We search among 12 crystals that contain carbon for a crystal with a maximum zone-centre phonon frequency without LO shift of 766 cm⁻¹, within 10 cm⁻¹. We calculate the maximum zone-centre phonon frequency without LO shift for one candidate at a time with PET-OMat-S in UPET. For each candidate, the mean nearest-neighbour distance is known from earlier calculations, as the following table shows.

```
candidate  structure  mean nearest-neighbour distance (Å)
Zr4ZnAlC2      P-6m2                                 2.48
Si6SnC7          R3m                                 1.91
Ti4Nb4C5          Cm                                 2.14
TiWSiC           R3m                                 2.25
Si7GeC6         Imm2                                 1.93
TiVCr4C4        C2/m                                 1.98
HfWMoC2          R3m                                 2.16
Si5C            P31m                                 2.10
ZrSiC2            Pm                                 2.00
GeSnC12          R3m                                 1.62
TaCrAlC       P6_3mc                                 2.21
MoC          WC type                                 2.20
```

The choice of candidates follows a trend seen in earlier results for crystals that contain carbon. In these, a larger mean nearest-neighbour distance usually comes with a lower maximum zone-centre phonon frequency without LO shift.

The first candidate is Zr4ZnAlC2, whose maximum zone-centre phonon frequency without LO shift comes out at 557 cm⁻¹. A smaller mean nearest-neighbour distance should raise the result, so we calculate TiWSiC, with 2.25 Å, and find 673 cm⁻¹. A linear estimate from the last two results places the target near a mean nearest-neighbour distance of 2.07 Å. The nearest remaining candidate, Si5C with 2.10 Å, yields 692 cm⁻¹. This is too low, so we turn to a crystal with a smaller mean nearest-neighbour distance: TiVCr4C4, with a mean nearest-neighbour distance of 1.98 Å, gives 700 cm⁻¹. The result lies below the target, which points to Si6SnC7 with its smaller mean nearest-neighbour distance of 1.91 Å. It yields 899 cm⁻¹. A straight line through the last two results puts the target at a mean nearest-neighbour distance of about 1.96 Å. Of the remaining candidates, Si7GeC6 comes closest (1.93 Å) and gives 852 cm⁻¹. After six runs, we close the search without a suitable crystal. To meet the target of 766 cm⁻¹, the crystal needs a mean nearest-neighbour distance between 1.93 Å and 1.98 Å according to the data and the search rule. No remaining candidate falls in this interval, and TiVCr4C4 comes closest at 700 cm⁻¹.